Finding the pressure that gives ScBP2 (P-3m1) the wanted lattice parameter a

Our goal here: a lattice parameter a of 3.2710 Å for ScBP2 (P-3m1), within 0.0030 Å, by choosing the right pressure. All runs are done with r2SCAN in VASP 6.6.1. Calculations are limited to this set: 0, 2.5, 5 and 7.5 GPa.

Starting at 0 GPa, we obtain 3.2942 Å. A value that is too high has to be corrected, and because pressure usually shortens the lattice parameters, the correction means going to 2.5 GPa. That run gives 3.2716 Å. This value is close enough to the target, and we stop after two runs.